Among 15 crystals of two elements, I searched for one with a minimum direct gap of 6.053 eV, within 0.200 eV. The calculations used PBE+D2 in Quantum ESPRESSO 7.5, one candidate per run.

From earlier calculations we have the volume per atom for each candidate:

```
candidate             volume per atom (Å³)
Rb2Te (antifluorite)                50.177
SrF2 (fluorite)                     16.180
BN (zinc blende)                     5.889
MgCl2 (R-3m)                        22.785
CuI (zinc blende)                   26.295
Mg3Sb2 (P-3m1)                      25.855
GaP (wurtzite)                      19.849
AlN (rock salt)                      8.286
SiO2 (fluorite)                      7.880
Si5Ge3 (P-43m)                      20.630
SiO2 (P6_222)                       13.851
SrH2 (fluorite)                     16.337
SiO2 (P3_221)                       12.466
GeO2 (Fd-3m)                        21.303
Li2Te (antifluorite)                22.252
```

For crystals of two elements, earlier results link the two properties in opposite directions. Those with a larger volume per atom mostly have a smaller minimum direct gap. I picked candidates on that basis.

1. The search began with GaP. That gives 1.409 eV.
2. The value is too low. Next came BN, with a smaller volume per atom of 5.889 Å³. That gives 8.836 eV.
3. From the last two runs, a linear estimate gives a volume per atom of roughly 11.120 Å³. SiO2 (P3_221) has 12.466 Å³, the nearest of those left. The result is 6.152 eV.

So this is the crystal that meets 6.053 eV.